This section determines, by PBEsol calculations in VASP, the biaxial strain in the (0001) plane that brings the density of states near the Fermi level of Hf2NbO6 (P-3m1) to 0.61 states/eV per atom within 0.01 states/eV per atom. Only the settings -3, -1.5, 0 and +1.5 % can be computed.

Starting at 0 %, the result is 0.68 states/eV per atom. Result above target, direction unknown. Second run at -3 %: 0.53 states/eV per atom. The linear estimate based on the last two runs is -1.4 %. At -1.5 %, the nearest setting available, the result is 0.61 states/eV per atom. The tolerance is met, and no further runs are needed. The search took three runs.